This entry tracks a search for the share of Sb replaced by P that brings the volume per atom of In4Sb3As (Amm2) to 29.85 Å³, within 0.40 Å³, using PBE calculations in VASP. Bear in mind that we can only look at 0, 33.3, 66.7 and 100 %, since those are the settings for which runs can be done here.

Starting from 0 %, the first result is 34.78 Å³. The first run sat at one end of the available settings and its value came out too high. That leaves only the settings on one side, so the next run uses 33.3 %, which gives 32.17 Å³. A straight line through the last two runs reaches the target at about 63 %. The nearest available setting is 66.7 %, which gives 29.64 Å³. This is within the tolerance of the target, so the search stops here after three runs.